I tried to identify which of 13 crystals of space group P-62m that contain arsenic has a maximum atomic spin moment matching 3.045 μB within 0.040 μB. For this I ran PBE calculations in the unnamed code, one candidate at a time.

The following table shows the mean nearest-neighbour distance of the candidates, as known from earlier calculations.

```
candidate    mean nearest-neighbour distance (Å)
CrCuAs                                    2.5233
MnFeAs                                    2.4248
Mn3Cu3AsP2                                2.3821
Mn3Ru3AsP2                                2.4360
CrPtAs                                    2.5195
Mn3Ni3AsP2                                2.3006
MnRuAs                                    2.5195
CrNiAs                                    2.4122
Mn3Co3Sb2As                               2.4549
CrFeAs                                    2.3905
Mn3Pd3AsP2                                2.4888
Mn2As                                     2.4422
CrCoAs                                    2.3991
```

For crystals of space group P-62m that contain arsenic, earlier results suggest that the maximum atomic spin moment is mostly larger when the mean nearest-neighbour distance is larger. I used this rule to pick candidates.

My first calculation was for Mn3Pd3AsP2, with a result of 3.634 μB.

This was too high, so I chose a crystal with a smaller mean nearest-neighbour distance next: CrFeAs, whose mean nearest-neighbour distance is 2.3905 Å. It gave 2.386 μB.

I drew a straight line through my last two results, which reaches the target at a mean nearest-neighbour distance of roughly 2.4424 Å. I therefore chose Mn2As, whose mean nearest-neighbour distance is 2.4422 Å, and got 3.002 μB.

From a linear estimate based on the last two results, the target should lie near a mean nearest-neighbour distance of 2.4458 Å. The closest remaining candidate was Mn3Co3Sb2As, at 2.4549 Å, which gave 3.029 μB.

I took this crystal as the answer, having made four runs.